## Tuning the volume per atom of MgGeN2 (P3m1) by biaxial strain in the (0001) plane

This search finds the biaxial strain in the (0001) plane for which MgGeN2 (P3m1) reaches a volume per atom of 12.507 Å³, with a tolerance of 0.030 Å³. Runs use PET-OMAD-S in UPET 0.3.1. Calculations can be set up at 0, +1, +2 and +3 % and at no other settings.

Starting at 0 % gives 11.984 Å³. The current value is too low, and stretching a crystal usually gives it more volume. The search therefore moves to +2 %. The result there is 12.338 Å³. A linear estimate from the last two runs puts the target at about +3.0 %. The run at +3 %, the closest setting, gives 12.509 Å³. The result lies within the tolerance, and no further runs are needed.

The following table summarizes each run in the sequence in which it was carried out.

```
strain (%)  volume per atom (Å³)
0                         11.984
2                         12.338
3                         12.509
```